Sought: the biaxial strain in the (010) plane at which MgZnO2 (Pm) has an effective hole mass of 0.936 mₑ, within 0.005 mₑ. Calculated with PBE in VASP 6.6.1. Calculations can be run at -2, -1, 0, +1 and +2 % only.

At 0 % the result is 0.920 mₑ. Too low, with no direction known from one run. A second run at +1 % yields 0.885 mₑ.

The last step went the wrong way. On the other side, -1 % gives 0.933 mₑ. This meets the target within the tolerance. The search ends after three runs.

Each run described above appears in the following table, in chronological order.

```
strain (%)  hole mass (mₑ)
0                    0.920
1                    0.885
-1                   0.933
```